We search 11 crystals that contain fluorine for a density of 2.4 g/cm³, with a tolerance of 0.4 g/cm³. Candidates are calculated one by one using PBE in VASP. The following table gives the known mean atomic mass for each candidate.

| candidate | structure | mean atomic mass (u) |
|---|---|---|
| Li4F | Im-3m | 9 |
| W2C5F | P4/mmm | 56 |
| SiC2F | P6/mmm | 18 |
| Hf6F | P-31m | 156 |
| BaMgPF | P4/nmm | 53 |
| Rb2NbTlF6 | Fm-3m | 58 |
| AuCF | P4/nmm | 76 |
| C3F4 | Pbcn | 16 |
| ZrF | wurtzite | 55 |
| Mg4TlF3 | Pm-3m | 45 |
| YF | R-3m | 54 |

Earlier results for crystals that contain fluorine show that those with a higher mean atomic mass mostly have a higher density. This guides the choice of the next candidate. First we calculate Li4F: the density is 1.1 g/cm³. The value is too low. SiC2F, with a higher mean atomic mass of 18 u, comes next and gives 2.9 g/cm³. The last two results, joined by a straight line, point to a mean atomic mass near 16 u. Running C3F4, whose mean atomic mass of 16 u is the nearest among those left, gives 1.8 g/cm³. This search ends after three runs with no match for the target of 2.4 g/cm³. By the search rule, the mean atomic mass of the wanted crystal should lie between 16 u and 18 u. No candidate left on the list has a mean atomic mass there. The best result so far was that of SiC2F, at 2.9 g/cm³.